I search for the strain along [001] under uniaxial stress that gives SiGe3Sn2N8 (Pm) a transverse strain of -0.481 %, within 0.050 %. The runs use PET-MAD-S 1.6 in UPET. Keep in mind that the setup allows -2, -1, +1 and +2 % and nothing else.

The first run, at -2 %, gives 0.533 %.

So far the value comes out too high. I choose -1 % next because a crystal that is stretched in one direction usually shrinks across it, and it gives 0.275 %.

Drawing a straight line through the last two results, I expect the target near +1.9 %. I run the nearest available setting, +2 %, and get -0.509 %.

That settles it: +2 % gives -0.509 %, within range of -0.481 %.